Using MACE 0.3.16 with MACE-MPA-0, we vary the share of Cu replaced by Mn for Cu2AgPt (Pmm2) until its distance to the site's neighbours comes to 2.7307 Å, within 0.0004 Å. The setting can take the values 0, 6.25, 12.5 and 25 %, and runs at intermediate settings are not possible.

Starting from 12.5 %, the calculation returns 2.7318 Å.

The first value is too high, and one point gives no direction. The run at 6.25 % returns 2.7307 Å.

That meets the target of 2.7307 Å within the tolerance. The search ends after two runs.